This search covers 10 films with (11-20) faces that contain sulfur. It looks for an ionisation energy of 5.142 eV, within 0.080 eV. Each run is an HSE06@PBE calculation in GPAW for a single candidate. The crystal structures had been relaxed with PBE before these calculations.

The band gap of each candidate is known from earlier calculations. The values are listed below.

```
candidate,crystal structure,film,band gap (eV)
Al2CS(11-20),R3m,8.7 Å,1.4
KYS2(11-20),R-3m,6.1 Å,3.0
Y2Se2S(11-20),P-6m2,8.8 Å,1.8
CdZnS2(11-20),R3m,4.0 Å,3.4
Zn2SeS(11-20),R3m,4.0 Å,3.6
Ca3Se2S(11-20),P-6m2,6.1 Å,2.8
NaLiAl2S4(11-20),P3m1,9.6 Å,3.4
Cd2SeS(11-20),–,"8 Å, Se at the surface",2.6
Sr2SO(11-20),R-3m,4.0 Å,3.2
InAgS2(11-20),R-3m,7.6 Å,3.6
```

Earlier results for films with (11-20) faces that contain sulfur show a trend. Those with a larger band gap mostly have a higher ionisation energy. This guides the choice of candidates.

1. The first candidate is InAgS2(11-20). Its ionisation energy comes out as 7.194 eV.
2. The value lies above the target. So the next candidate should have a smaller band gap. Cd2SeS(11-20) is chosen, at 2.6 eV. Its result is 6.602 eV.
3. The last result is too high. A crystal with a smaller band gap is next. This is Al2CS(11-20), with a band gap of 1.4 eV. It gives 5.133 eV.

This is the crystal looked for. The search concludes.